The question addressed here is which of 10 crystals of space group P3m1 that contain phosphorus has a minimum direct gap of 1.645 eV, within 0.050 eV. The minimum direct gap is calculated with PW91 in GPAW for one candidate at a time. The geometries were not relaxed anew here, but taken from an earlier relaxation with PBE. The search can draw on the mean atomic mass, known for every candidate and set out in the table below.

| candidate | mean atomic mass (u) |
|---|---|
| K2Pb2SbP | 108 |
| Ga6As5P | 69 |
| K2Sn2SbP | 78 |
| Al6AsP5 | 33 |
| Ga6AsP5 | 54 |
| Ga4AsP3 | 56 |
| Al2GaAs2P | 51 |
| AlIn2AsP2 | 66 |
| Ga2InP3 | 58 |
| Al6As5P | 47 |

Earlier results for crystals of space group P3m1 that contain phosphorus show that those with a higher mean atomic mass mostly have a smaller minimum direct gap, and this trend guides the choice of candidates.

The first crystal calculated is Al6AsP5, which gives 1.944 eV. The result lies above the target, so the next candidate should have a higher mean atomic mass. This is Al6As5P, whose mean atomic mass is 47 u, and it yields 1.656 eV. It follows that this is the crystal being looked for, found after two runs.